At which pressure does the elastic constant C44 of CaMg2Sb2 (P-3m1) reach 43.61 GPa, within 0.80 GPa? Calculations with PET-OMAD-S in UPET answer this. For this question the available settings are 0, 2, 4, 6 and 8 GPa, and the answer must be drawn from among them.

We begin at 0 GPa and obtain 28.77 GPa. A value that is too low at the very edge of the range leaves only one side to search. Of the settings on that side, 2 GPa comes next. It gives 33.18 GPa. The last two runs, joined by a straight line, point to roughly 6.7 GPa. At 6 GPa, the nearest available setting, the result is 40.91 GPa. Drawing a straight line through the last two results, we expect the target at about 7.4 GPa. The closest setting we can use is 8 GPa. It gives 43.82 GPa. The result meets the target of 43.61 GPa within the tolerance, which ends the search after four runs.

All runs discussed so far are collected in the following table, in the order in which they were carried out.

```
pressure (GPa)  C44 (GPa)
0                   28.77
2                   33.18
6                   40.91
8                   43.82
```